The question addressed here is what thickness of a film with (10-10) faces gives InAs (wurtzite) an electron affinity of 4.505 eV, to within 0.040 eV. Each step is a calculation with PBE, carried out in VASP. The available settings are limited to 3.8, 7.6, 11.3 and 15.1 Å.

At 11.3 Å, the starting point, the result is 4.349 eV. The value is below the target. With only one point the direction is unclear, so 3.8 Å is tried next, giving 3.749 eV. The last step went the wrong way, so the next run is at 15.1 Å, on the other side. It gives 4.505 eV. As this is close enough to the target of 4.505 eV, no further runs were needed.